This section shows how the biaxial strain in the (0001) plane needed for a band gap of 0.564 eV in Ga2TeSe (P-3m1) can be found by calculation. We accept a deviation of 0.030 eV and use LDA in SIESTA 5.4.2. Before these calculations were made, the structures were relaxed with PBE+D3(BJ). It should be kept in mind that runs are possible at -2, -1, 0 and +2 % and at no other settings.

Our starting point is 0 %, which gives 0.260 eV. The result falls short of the target. With only one point, the right direction is unknown, so a second calculation follows at +2 %. It gives 0.000 eV. If we draw a straight line through the last two runs, it meets the target at roughly -2.3 %. We therefore take the nearest available setting, -2 %, and obtain 0.546 eV. This is within the tolerance of the target, so the search ends here after three runs.